We want to know at which biaxial strain in the (0001) plane the mean nearest-neighbour distance of Sc2InN3 (P-3m1) reaches 2.2674 Å, within 0.0010 Å. We answer this with PBE calculations in GPAW 26.7.0. Runs are available at -0.8, 0, +0.8 and +1.6 % and at no other settings.

At -0.8 %, the starting point, the calculation yields 2.2580 Å. The value obtained so far is too low. Since stretching a crystal usually moves its atoms apart, the next run uses 0 %, which gives 2.2672 Å. With this result inside the tolerance, we stop after two runs.